Candidates: 8 sheets that contain sulfur. The electron affinity of each is calculated in turn with LDA in GPAW with local orbitals until one reaches 4.8 eV within 0.1 eV. The crystal structures were relaxed beforehand with a different method, r2SCAN+D3(BJ). For each candidate, band gap is already available from earlier calculations:

| candidate | form | band gap (eV) |
|---|---|---|
| MoSeS | single layer | 1.6 |
| Hf2Se3S | single layer | 0.5 |
| ZrHfSe3S | 2 layers | 0.3 |
| GaIn3Se3S | 2 layers | 1.0 |
| WMoTe2S2 | 2 layers | 1.1 |
| MoS2 | single layer | 1.6 |
| ZrSn3S8 | single layer | 0.6 |
| WS3 | 3 layers | 1.2 |

Earlier results for sheets that contain sulfur show that a larger band gap mostly goes with a smaller electron affinity. This guides the choice among sheets that contain sulfur.

The search starts with MoS2, which gives 4.6 eV.

To raise the value, a crystal with a smaller band gap is taken: WMoTe2S2, at 1.1 eV. Its result is 4.1 eV.

The value for WMoTe2S2 is further from the target than before, which the rule of thumb does not predict. Other factors besides the band gap apply, and the search proceeds. To raise the value, a crystal with a smaller band gap is taken: ZrSn3S8, at 0.6 eV. Its result is 6.1 eV.

By a linear estimate from the last two results, the target lies at a band gap near 0.9 eV. GaIn3Se3S, at 1.0 eV, is the closest remaining candidate and gives 4.8 eV.

This crystal is the one sought. The search is complete.